For Ca2SiO4 (I4/mmm), the biaxial strain in the (100) plane is sought at which the static permittivity equals 15.81 within a tolerance of 0.09. The calculations are done with PBEsol in Quantum ESPRESSO. Only the settings -1, 0, +1 and +2 % are available for the runs.

The initial calculation at 0 % yields 16.06.

This exceeds the target. To learn which way to go, a second run is made at -1 %, which gives 15.60.

The search ends without a setting that reaches 15.81 within the tolerance. Between the neighbouring settings -1 % and 0 % the target is crossed, but neither result is close enough. Of the two, -1 % comes closest with 15.60. Interpolating linearly gives about -0.5 %.